Among 10 crystals of space group Pmmm that contain sulfur, a crystal with a lattice parameter a of 4.5055 Å is sought, with a tolerance of 0.0400 Å. Each candidate is calculated in turn, using SevenNet-0 in SevenNet 0.13.0. The following table lists the mean atomic mass, which is known for every candidate.

| candidate | mean atomic mass (u) |
|---|---|
| Pb4Te2SeS | 149.4 |
| Sn4TeSe2S | 99.1 |
| SrCuSO | 49.8 |
| Ti2NbVS8 | 41.3 |
| HfSi2SnS8 | 50.8 |
| Pb4SeS3 | 125.5 |
| Hg3Pb3Te5S | 157.8 |
| Sn4TeSeS2 | 93.2 |
| Pb4TeSeS2 | 137.4 |
| Ge4TeSeS2 | 70.2 |

Within crystals of space group Pmmm that contain sulfur, earlier results show a trend. Those whose mean atomic mass is higher mostly have a lattice parameter a that is larger. This trend guides which candidate is taken next.

1. The first calculation is for Pb4SeS3. It yields a lattice parameter a of 4.2835 Å.
2. A result that is too low calls for a higher mean atomic mass. The candidate Pb4Te2SeS has 149.4 u. It yields 4.4971 Å.

The target was 4.5055 Å, and this result lies within the tolerance. This crystal is therefore the one that was sought.